## Finding the biaxial strain in the (001) plane at which Al2Ag2SeS3 (C2) reaches a chosen strain normal to the plane

For Al2Ag2SeS3 (C2), the question is what biaxial strain in the (001) plane gives a strain normal to the plane of 1.869 %, within 0.300 %. Runs at different settings were calculated in MACE with MACE-MPA-0. Calculations can only be carried out at the following settings: -3, -1.5, +1.5 and +3 %.

The value at -3 %, the first setting tried, is 3.307 %. Because a crystal that is stretched in a plane usually gets thinner across it, and the value at this point is too high, it makes sense to move to +1.5 %. This run gave -1.746 %. Drawing a straight line through the last two results puts the target at about -1.7 %. The closest available setting is -1.5 %, and there the value is 1.681 %. This meets the target of 1.869 % within the tolerance, and the search ends.